We sought the shear strain between [100] and [001] at which the band gap of GaAlAs2 (P-4m2) reached 1.66 eV to within 0.02 eV, using HSE03 calculations in VASP 6.6.1. Structural relaxation had been done separately, with PBEsol. Runs were possible only at 0, +1.8, +3.6 and +5.4 %.

At +1.8 %, the first result was 1.75 eV.

The value was above the target, and the direction was not yet known, so we tried +3.6 % next. This gave 1.66 eV. The value was within the tolerance, which ended the search.